Calculations with r2SCAN in VASP are used to find the number of layers at which WS2 (P6_3/mmc) has an electron affinity of 3.985 eV, to within 0.005 eV. Before these calculations, the structures were relaxed with a different method, r2SCAN+rVV10. The choice is limited to 1, 2, 3 and 5 layers, because runs were possible only at these settings.

We start at 2 layers, which gives 3.950 eV. This is too low, and one run does not show which way to go, so a second run is made at 5 layers. It gives 4.051 eV. The target lies between the results at 2 layers and 5 layers, so the next run is at 3 layers, between them. It gives 3.985 eV. This is within the tolerance, so the search ended after three runs.